Finding the pressure that gives Sb (R-3m) a desired mean nearest-neighbour distance

The question here is at which pressure the mean nearest-neighbour distance of Sb (R-3m) reaches 2.900 Å, within 0.001 Å. Calculations with LDA in GPAW are used to answer it. Calculations are available only at the following settings: 0, 0.5, 1 and 2 GPa.

A first calculation at 0 GPa yields 2.902 Å. The value so far is too high. Since pressure usually brings the atoms closer together, the next setting to try is 0.5 GPa, which gives 2.900 Å. Since this agrees with 2.900 Å within the tolerance, the search is complete after two runs.